For In2AsP (P3m1), the biaxial strain in the (0001) plane giving a density of 4.93 g/cm³, with a tolerance of 0.01 g/cm³, was searched for. The calculations were carried out at the r2SCAN level using the unnamed code. Calculations can be performed only at the following settings: 0, +1, +2 and +3 %.

A first calculation was made at 0 %, yielding 5.14 g/cm³. So far the result is too high. It is known that stretching a crystal usually lowers its density. Accordingly, +1 % is chosen as the next setting, and 5.07 g/cm³ is obtained. Drawing a straight line through the last two points yields about +3.0 % for the target. The next run was therefore performed at +3 %, giving 4.93 g/cm³. The tolerance is met, and the search is concluded with three runs in total.